Which of the crystals of the CdI2 type reaches a wanted Fermi velocity

I look among 10 crystals of the CdI2 type for one with a Fermi velocity of 3.93 ×10⁵ m/s within 0.10 ×10⁵ m/s, calculating each candidate in turn with PBE in CP2K. I used structures that had been relaxed beforehand with PBE+D3(BJ).

The table gives the known mean atomic mass of each candidate.

| candidate | mean atomic mass (u) |
|---|---|
| RuS2 | 55.1 |
| IrTe2 | 149.1 |
| MoS2 | 53.4 |
| PtTe2 | 150.1 |
| VSe2 | 69.6 |
| VS2 | 38.4 |
| PdS2 | 56.8 |
| ZrTe2 | 115.5 |
| TaS2 | 81.7 |
| TiSe2 | 68.6 |

I chose candidates with this in mind: among crystals of the CdI2 type, earlier results show that the Fermi velocity is mostly higher where the mean atomic mass is higher. TaS2 comes first, and its Fermi velocity is 5.56 ×10⁵ m/s. To bring the value down, I pick MoS2, with a lower mean atomic mass (53.4 u), and get 3.88 ×10⁵ m/s. So this crystal is the one I was looking for, found after two runs.